The question is which of 9 films with (11-20) faces has a surface energy of 0.83 J/m². A tolerance of 0.03 J/m² is allowed. Each candidate is calculated one at a time with PBE in VASP. The mean nearest-neighbour distance of every candidate is known from earlier calculations. It is shown below.

```
candidate        crystal structure    film  mean nearest-neighbour distance (Å)
Ga4InSb5(11-20)                R3m   4.5 Å                               2.6678
NiAg(11-20)                WC type   8.2 Å                               2.4996
Sn2TeSe(11-20)                R-3m   4.4 Å                               2.8321
HfTiC2(11-20)                 R-3m   6.4 Å                               2.0625
Pb2TeSe(11-20)                R-3m   9.0 Å                               2.9390
ZnCdHgS3(11-20)               P3m1   4.1 Å                               2.3831
AlGa2P3(11-20)                P3m1   5.8 Å                               2.3578
CdHg(11-20)                   R-3m  14.2 Å                               3.0491
AlInSbP(11-20)                P3m1   8.6 Å                               2.4827
```

Earlier results for films with (11-20) faces show a pattern. Those with a larger mean nearest-neighbour distance mostly have a lower surface energy. This guides the choice.

We start with ZnCdHgS3(11-20). The result is 0.19 J/m².

The result lies below the target. So we move to a smaller mean nearest-neighbour distance. HfTiC2(11-20), with 2.0625 Å, gives 3.33 J/m².

A straight line through the last two results puts the target at a mean nearest-neighbour distance of about 2.3178 Å. Among those left, AlGa2P3(11-20) comes nearest, at 2.3578 Å. It gives 0.85 J/m².

That is the crystal we wanted. The search took three runs.